The aim is to find, among 13 crystals of space group F-43m, a crystal whose band gap is 2.629 eV to within 0.200 eV. Candidates are calculated one after another using PBE in GPAW 26.7.0. The geometries were not optimised in these runs but taken from relaxations performed with r2SCAN. The table below gives the known mean atomic mass for every candidate.

```
candidate,mean atomic mass (u)
Li2AgSb,60.88
Li2AuSb,83.15
Li2AlRh,35.94
BaSrHfGeO6,57.21
BaSrZrHfO6,59.07
TiSiO4,23.32
In2AuSb,137.09
Mg4TiSnO8,27.98
BaSrHfTiO6,54.73
Cu2AuSb,111.46
BaSrHfPbO6,70.66
BaSrHfNbO6,59.23
Li2AgBi,82.68
```

In earlier results for crystals of space group F-43m, the mean atomic mass and the band gap mostly move in opposite directions, so that a higher mean atomic mass tends to accompany a smaller band gap. This informs the choice of candidate. The first candidate is TiSiO4, with a band gap of 4.097 eV. Being too high, the last result points to a higher mean atomic mass. BaSrHfGeO6, with 57.21 u, is calculated next and gives 4.279 eV. BaSrHfGeO6 does not follow the expected trend: its result lies further from the target. This shows that mean atomic mass is not all that counts. The search continues. Being too high, the last result points to a higher mean atomic mass. Li2AuSb, with 83.15 u, is calculated next and gives 0.000 eV. The straight line through the two most recent results reaches the target near a mean atomic mass of 67.21 u. BaSrHfPbO6, with 70.66 u, is the closest candidate left. Its result is 2.525 eV. With this result inside the tolerance, the crystal is identified and the search stops.